Searching indium vacancies in crystals that contain arsenic for a target defect formation energy

The search covers 11 indium vacancies in crystals that contain arsenic and looks for a defect formation energy of 3.398 eV ± 0.080 eV. Each candidate gets its own r2SCAN calculation in VASP. From earlier calculations, the candidates have the following maximum shifts of a host atom:

| candidate | crystal structure | defect | max. shift of a host atom (Å) |
|---|---|---|---|
| AlIn2As3 | I-4m2 | In vacancy, cell of 29 atoms | 0.4 |
| AlInSbAs | P3m1 | In vacancy (next to 4 As), cell of 35 atoms | 0.3 |
| GaInAs2 | R3m | In vacancy, cell of 27 atoms | 0.4 |
| In6AsP5 | C222 | In vacancy (next to 4 P), cell of 23 atoms | 0.1 |
| Ga2InAsP2 | Cm | In vacancy, cell of 35 atoms | 0.2 |
| In4As3P | R3m | In vacancy (site 3 of 4), cell of 31 atoms | 0.4 |
| AlIn2As2P | Imm2 | In vacancy, cell of 29 atoms | 0.4 |
| AlInAs2 | R3m | In vacancy, cell of 27 atoms | 0.4 |
| In3SbAs2 | Cm | In vacancy (site 1 of 6), cell of 23 atoms | 2.2 |
| GaIn4Sb3As2 | R3m | In vacancy (next to 1 As and 3 Sb), cell of 29 atoms | 0.5 |
| Ga2In3Sb2As3 | R3m | In vacancy (next to 1 As and 3 Sb), cell of 29 atoms | 0.6 |

The choice follows a trend seen in earlier results for indium vacancies in crystals that contain arsenic. Those with a larger maximum shift of a host atom mostly have a lower defect formation energy. The search begins with the In vacancy in In6AsP5, whose defect formation energy is 4.699 eV. Since the value is too high, we choose the In vacancy in Ga2In3Sb2As3, whose maximum shift of a host atom is larger at 0.6 Å. Its result is 1.979 eV. By a straight line through the last two results, the target lies near a maximum shift of a host atom of 0.3 Å. Closest among those left is the In vacancy in AlInSbAs with 0.3 Å, and it gives 3.355 eV. The result matches the target of 3.398 eV within the tolerance. This is the crystal the search looks for.